Finding the thickness of a film with (110) faces that gives GeS2 (I-42d) a target mean nearest-neighbour distance

The question here is at which thickness of a film with (110) faces the mean nearest-neighbour distance of GeS2 (I-42d) reaches 2.1555 Å, within 0.0020 Å, and we answer it with PET-OMAD-S calculations in UPET 0.3.1. The settings open to us are 7.9, 9.8, 11.8 and 13.8 Å, and no runs are possible in between.

Starting from 13.8 Å, the result is 2.1877 Å.

The first run used the setting at the very end of the range, and its result came out too high. That leaves only the settings on one side of it, so the next run used 9.8 Å, which gave 2.1712 Å.

The change was in the right direction but not large enough, so the next run at 7.9 Å goes further and gives 2.1552 Å.

This meets the tolerance, and the search is finished.

Here is the full list of runs from this page, kept in the order we ran them.

| thickness (Å) | mean nearest-neighbour distance (Å) |
|---|---|
| 13.8 | 2.1877 |
| 9.8 | 2.1712 |
| 7.9 | 2.1552 |